So for Ge3N4 (P6_3/m), we're looking for the share of Ge replaced by Si where the lattice parameter c comes out at 2.9612 Å, within 0.0090 Å. The runs are r2SCAN, done in the unnamed plane-wave code. We can't pick any setting we like. We can run at 0, 33.3, 66.7, 83.3 and 100 %, and only there.

First run: 100 %. Result: 2.9057 Å. Too low at the extreme setting. So we can drop that end and look only the other way. 83.3 % is next. The result is 2.9337 Å. A linear estimate from the last two runs says about 67 %. Closest available is 66.7 %. It gives 2.9604 Å. Close enough to 2.9612 Å. We can stop.